Finding a crystal with a wanted elastic constant C33 among crystals of space group R3m

Here we look for a crystal with an elastic constant C33 of 205.5 GPa, within 9.0 GPa, among 9 crystals of space group R3m. One candidate at a time is calculated with r2SCAN using VASP. Earlier calculations give the mean nearest-neighbour distance of each candidate, listed in the table below.

```
candidate  mean nearest-neighbour distance (Å)
MgGeN2                                   1.874
RbIO3                                    2.070
GaInP2                                   2.409
InCdAsTe                                 2.686
GaHgSbTe                                 2.685
InBP2                                    2.127
AlBP2                                    2.083
Mg2TeSe                                  2.631
GaBP2                                    2.075
```

Earlier results for crystals of space group R3m show that those with a larger mean nearest-neighbour distance mostly have a lower elastic constant C33. We can use this to guide the choice.

First on the list is MgGeN2, which gives an elastic constant C33 of 327.1 GPa. Because the result is too high, we choose InBP2, whose mean nearest-neighbour distance of 2.127 Å is larger. Its result is 256.5 GPa. That is too high, so next is a crystal with a larger mean nearest-neighbour distance: GaInP2, at 2.409 Å. It gives 157.7 GPa. So far the search has not found a match. From the results and the rule that guided the search, the crystal we want should have a mean nearest-neighbour distance between 2.127 Å and 2.409 Å, yet none of the remaining candidates falls in that range. The closest result came from GaInP2, with 157.7 GPa.